One of 11 crystals that contain lithium is to be found whose cohesive energy is 4.96 eV/atom, to within 0.10 eV/atom. PBEsol calculations in VASP 6.6.1 treat one candidate at a time. The crystal structures were relaxed beforehand with r2SCAN. Each candidate's mean atomic mass, known in advance, is given below.

| candidate | mean atomic mass (u) |
|---|---|
| LiAlO2 (P4_12_12) | 16.48 |
| Li9SbAs2 (Immm) | 27.84 |
| LiInTe2 (P3m1) | 94.24 |
| Li3Al2GaO6 (Cm) | 20.04 |
| LiAlO2 (I-42d) | 16.48 |
| Li3Sb (I4/mmm) | 35.65 |
| Li3As (Fm-3m) | 23.94 |
| LiAlO2 (R-3m) | 16.48 |
| LiGaO2 (R3m) | 27.17 |
| LiAlS2 (I-42d) | 24.51 |
| LiAlTe2 (P3m1) | 72.28 |

For crystals that contain lithium, a higher mean atomic mass has mostly gone with a lower cohesive energy in earlier results, and the choice follows this. The search starts with Li3As, which gives 2.82 eV/atom. The result is below the target. A lower mean atomic mass is needed, so LiAlO2 (P4_12_12) (16.48 u) comes next and gives 5.82 eV/atom. Drawing a straight line through the last two results gives a mean atomic mass of about 18.62 u. The closest remaining crystal is Li3Al2GaO6, at 20.04 u, with 5.29 eV/atom. After three runs, the search ends without a match. The results so far and the rule that guided the search put the wanted mean atomic mass between 20.04 u and 23.94 u, but no untried candidate falls in that range. The closest result was that of Li3Al2GaO6, at 5.29 eV/atom.